The task is to find the biaxial strain in the (0001) plane at which MoTeSe (R3m) has a mean nearest-neighbour distance of 2.5917 Å. A deviation of 0.0010 Å is allowed. Each run uses LDA in CP2K. The calculations can be done only at -1, 0, +1 and +2 %.

We begin with 0 %. This gives 2.5844 Å.

Our value is too low. It is known that stretching a crystal usually moves its atoms apart. This points to +1 % as the next setting. With +1 %, the value is 2.5913 Å.

This value is close enough to the target. No further runs are needed.